Using VASP 6.6.1 with PBEsol, we search for the thickness of a film with (11-20) faces at which the mean nearest-neighbour distance of PdPtTe2 (P-3m1) equals 2.6718 Å to within 0.0010 Å. For this question, results are available only for 4.2, 6.3, 8.4 and 10.5 Å.

We start with 6.3 Å and obtain 2.6529 Å.
The value is below the target. With only one run we cannot yet tell the direction, so we try 10.5 Å next, which gives 2.6757 Å.
The results at 6.3 Å and 10.5 Å bracket the target. A run at 8.4 Å, in between, gives 2.6722 Å.
This is within the tolerance, so the search ends here.